A crystal with a substitution energy of -1.8 eV, within 0.3 eV, is sought among 12 silicon-doped crystals. One candidate at a time is calculated with MACE-MPA-0 in MACE 0.3.16.

We list the change in volume per atom of the candidates in the table below. The values are taken from earlier calculations.

| candidate | crystal structure | defect | change in volume (%) |
|---|---|---|---|
| ScGa2InO6 | R3 | Si-doped, cell of 40 atoms | -2.7 |
| InP | rock salt | Si-doped, cell of 32 atoms | -1.6 |
| AlGa | R-3m | Si-doped, cell of 32 atoms | -0.3 |
| InCuO2 | R-3m | Si-doped, cell of 28 atoms | -5.6 |
| Sc2InN3 | P-3m1 | Si-doped, cell of 24 atoms | 6.1 |
| B2PN | Cm | Si-doped, cell of 32 atoms | 4.6 |
| Sc5InN6 | P-3m1 | Si-doped, cell of 48 atoms | -2.2 |
| La2O3 | P-3m1 | Si-doped, cell of 30 atoms | 4.6 |
| Ta4NbC5 | R-3m | Si-doped, cell of 40 atoms | 2.1 |
| Sc2AlN3 | P-3m1 | Si-doped, cell of 24 atoms | -1.1 |
| AlBN2 | P-4m2 | Si-doped, −1% biaxial strain in the (001) plane, cell of 32 atoms | -0.7 |
| Mn3Al10 | P6_3/mmc | Si-doped, cell of 26 atoms | -0.7 |

Earlier results are available for silicon-doped crystals. They show that the substitution energy mostly rises with the change in volume per atom, so a larger change in volume per atom points to a higher substitution energy. This guides the selection.

1. The first calculation, for Si-doped Sc5InN6, gives -1.1 eV.
2. Since the value is too high, Si-doped ScGa2InO6 is taken next for its smaller change in volume per atom of -2.7 %. The result is -1.8 eV.

This value is within the tolerance. The search ends with this crystal, after two runs.